**Picking from crystals of the Cu3Au type a crystal with the right Drude plasma energy**

Among 10 crystals of the Cu3Au type, the aim was to find one whose Drude plasma energy is 8.97 eV, give or take 0.07 eV. Each candidate was calculated in turn with r2SCAN, using the unnamed plane-wave code.

The candidates' Fermi velocities, from calculations done earlier, are set out in this table:

```
candidate,mean Fermi velocity (×10⁵ m/s)
TiAl3,5.445
TiIr3,4.880
HfIr3,5.159
ScPt3,4.049
ZnPt3,4.629
AgPt3,4.386
LuIn3,8.307
MgAg3,13.475
ZrIr3,5.331
TaPt3,2.632
```

I chose candidates with one trend in mind: in earlier results for crystals of the Cu3Au type, those with a higher Fermi velocity tend to have a higher Drude plasma energy. I started with HfIr3, which came out at 6.00 eV. Too low, so I moved to a crystal with a higher Fermi velocity, namely LuIn3 (8.307 ×10⁵ m/s), which gave 6.76 eV. Being below the target, this pointed towards a higher Fermi velocity, so I took MgAg3 next, with a Fermi velocity of 13.475 ×10⁵ m/s, and got 8.98 eV. So this is the crystal in question, and the search ended after three runs.